The question here is which of 15 crystals that contain zinc has a mean nearest-neighbour distance of 2.543 Å, within 0.040 Å. The mean nearest-neighbour distance was calculated with PET-OMat-S in UPET, for one candidate at a time.

The table below lists the mean atomic mass of each candidate, which is already known.

```
candidate,mean atomic mass (u)
Zn2HgTe2Se (P3m1),110.92
Zn2CdC3N6 (C2/m),30.27
ZnGa6SiN8 (P-42m),38.99
ZnCdCu4Pb2Te8 (Amm2),116.70
Zn7Hg2Te6S3 (Cm),95.59
ZnNiCuPd (F-43m),73.51
Sc2ZnAl (Heusler),45.57
Zn2Au (antifluorite),109.24
ZnHgBiI (P3m1),150.46
MgZnCd2Te4 (Aem2),103.11
ZrZnCu2S4 (I-42m),51.49
Mg3ZnSe4 (Pm-3m),56.77
LaZnAuBi2 (P3m1),163.84
Na4Zn3HgAs4 (I-42m),65.70
Zn2SeS (R3m),60.45
```

Among crystals that contain zinc, a higher mean atomic mass mostly goes with a larger mean nearest-neighbour distance, according to earlier results. This guides which candidate to try next.

We started with Zn2SeS, which gives 2.391 Å.

The value lies below the target. A crystal with a higher mean atomic mass is therefore next: ZnNiCuPd, whose mean atomic mass is 73.51 u. It gives 2.557 Å.

This crystal therefore meets the requirement, and no further candidates need to be calculated.